The question for this entry: which of 8 films that contain cobalt has a density of states near the Fermi level of 1.629 states/eV per atom, within 0.040 states/eV per atom? We calculate the density of states near the Fermi level with PBEsol in VASP 6.6.1, one candidate at a time. The table below lists the mean nearest-neighbour distance of each candidate, taken from earlier calculations.

| candidate | crystal structure | film | mean nearest-neighbour distance (Å) |
|---|---|---|---|
| CoRh(10-10) | R-3m | 3.8 Å | 2.426 |
| FeCo3(111) | Cu3Au type | 8.0 Å | 2.421 |
| AlFeCoNi(110) | – | 8 Å, Fe at the surface | 2.397 |
| CoIr2(001) | C2/c | 4.3 Å | 2.529 |
| Mn2CoPd(110) | P4/mmm | 8.3 Å | 2.469 |
| MnCoB4(110) | Pmm2 | 9.4 Å | 1.824 |
| Co3PdPt2O6(010) | C2/m | 4.2 Å | 1.860 |
| FeCo2Ni(100) | I-4m2 | 5.2 Å | 2.420 |

Earlier results tell us that for films that contain cobalt, the density of states near the Fermi level is mostly higher when the mean nearest-neighbour distance is larger. That guides the choice here.

Our first calculation is for FeCo2Ni(100): 1.118 states/eV per atom.

Since we fell short, we look for a larger mean nearest-neighbour distance. CoIr2(001), at 2.529 Å, gives 1.639 states/eV per atom.

The result lies within the tolerance, so this crystal is the one we wanted.